At which pressure does the lattice parameter a of SiPbTeC (R3m) reach 3.8056 Å, to within 0.0040 Å? Calculations with rVV10 in the unnamed code answer the question. The available runs cover 0, 1, 2 and 3 GPa and nothing in between.

At 0 GPa, the first calculation yields 3.8942 Å.
It is known that pressure usually shortens the lattice parameters. With the current value too high, the search moves to 2 GPa and obtains 3.8340 Å.
A linear estimate based on the last two runs lands at about 2.9 GPa, so the next run uses 3 GPa, the nearest available setting. It gives 3.8075 Å.
The run at 3 GPa gives 3.8075 Å, close enough to 3.8056 Å, and the search ends after three runs.